Among 9 crystals of space group Pm, one with a volume per atom of 11.77 Å³ ± 0.70 Å³ is sought. Each candidate is calculated in turn, using r2SCAN in VASP 6.6.1.

For each candidate the mean atomic mass is known in advance:

```
candidate,mean atomic mass (u)
Al2SbP,51.7
La3Lu4ScS12,77.3
Si7Ge,33.7
Ni3PdSi3Ge,54.9
AlInSbAs,84.6
ZnCd4HgTe6,123.4
SiGeSn3,91.4
Mg3ZnSe2S2,45.0
HfSi5N8,30.8
```

Earlier results for crystals of space group Pm show that those with a higher mean atomic mass mostly have a larger volume per atom. This guides the choice of candidates.

Mg3ZnSe2S2 is calculated first: 23.49 Å³.

A candidate with a lower mean atomic mass should bring the value down. The next one is HfSi5N8, whose mean atomic mass is 30.8 u, and it gives 11.37 Å³.

This crystal satisfies the search for 11.77 Å³. Total: two runs.